### Screening crystals of space group P3m1 for a target minimum direct gap

Which of these 12 crystals of space group P3m1 has a minimum direct gap of 2.176 eV, within 0.100 eV? The minimum direct gap is calculated with HSE06 in VASP, one candidate at a time. The structures used here come from an earlier relaxation with PBEsol.

The mean atomic mass is already known for every candidate and is listed below.

| candidate | mean atomic mass (u) |
|---|---|
| Al3P2N | 26.2 |
| Cd4TeSe3 | 101.8 |
| Si3GeC4 | 25.6 |
| Al2In2AsP3 | 56.4 |
| Mg4SiSnO8 | 26.6 |
| MgZn2TeS2 | 57.8 |
| ScAl3N4 | 22.7 |
| GaAl3N4 | 25.8 |
| AlGa5P6 | 46.8 |
| ZnCd2Te3 | 112.2 |
| Zn4SeS3 | 54.6 |
| BaAlGeH | 59.5 |

Since earlier results for crystals of space group P3m1 show a higher mean atomic mass mostly going with a smaller minimum direct gap, the search follows that pattern when choosing candidates. A first calculation for Si3GeC4 gives a minimum direct gap of 4.334 eV. Too high. We move to a higher mean atomic mass and try BaAlGeH (59.5 u), which gives 1.732 eV. A linear estimate from the last two results points to a mean atomic mass of about 53.7 u. The closest remaining candidate is Zn4SeS3, at 54.6 u, and it gives 2.850 eV. That is too high, so next comes a crystal with a higher mean atomic mass: MgZn2TeS2, at 57.8 u. It gives 1.511 eV. That is too low, so next comes a crystal with a lower mean atomic mass: Al2In2AsP3, at 56.4 u. It gives 2.194 eV. That matches the target of 2.176 eV, so the search ends here.